Let us find, among 10 crystals that contain tantalum, one whose formation energy is -2.6475 eV/atom within 0.1000 eV/atom. We calculate the candidates one by one with LDA in SIESTA 5.4.2. Here is the mean nearest-neighbour distance of each candidate, taken from earlier calculations.

```
candidate           mean nearest-neighbour distance (Å)
TiTaSn2O6 (Pmm2)                                   2.04
LiTaNbAgO6 (R3)                                    1.97
TiTaVSi6 (P2)                                      2.50
TaMoTe2Se2 (P-6m2)                                 2.66
Ta2O5 (Cmmm)                                       1.92
Li3TaNb2O9 (Cm)                                    1.91
TaW3Te3Se5 (Pm)                                    2.59
TaVO5 (Pm)                                         1.81
Li7TaS6 (R3)                                       2.36
Ba3Ta2PbO9 (P-3m1)                                 2.16
```

Earlier results for crystals that contain tantalum show that those with a larger mean nearest-neighbour distance mostly have a higher formation energy. We use this to guide the choice.

1. As a first try we take TaW3Te3Se5. The calculated formation energy is -0.3668 eV/atom.
2. Since the result exceeds the target, the next candidate has a smaller mean nearest-neighbour distance. This is TiTaSn2O6 (2.04 Å), which gives -2.5916 eV/atom.

This crystal meets the target, and we have found it after two runs.